This search looks for the biaxial strain in the (001) plane that brings the band gap of Sr3Ti2O7 (I4/mmm) to 1.76 eV within 0.01 eV. All runs use PBE in VASP. For now, the runs are limited to the settings -2, -1, 0, +1 and +2 %.

The first run, at 0 %, gives 1.88 eV. Next comes -1 %, because the value is too high and one run alone does not tell which way to go. This gives 1.95 eV.

Following a linear estimate from the last two results, the target lies near +1.7 %, so the next run is at +2 %. It gives 1.76 eV. The search is complete after three runs, since the value meets the tolerance.